## Worked example: finding the thickness of a film with (10-11) faces at which NaSbO3 (R-3) reaches a chosen band gap

Here is a search problem. For NaSbO3 (R-3), at which thickness of a film with (10-11) faces does the band gap come to 1.64 eV within 0.02 eV? The runs use PBE+D3(BJ) in CP2K 2026.2. The structures used here were relaxed beforehand with PBE. Keep in mind that results can be obtained for 4.5, 9, 13.5 and 18 Å only, so those are the settings we can check.

The first run, at 13.5 Å, gives 1.68 eV. That is too high. From one run we cannot tell which way to go, so we try 4.5 Å next. It gives 2.31 eV. We went the wrong way. Switching to 18 Å, on the opposite side, gives 1.63 eV. We are within the tolerance now, and the search stops.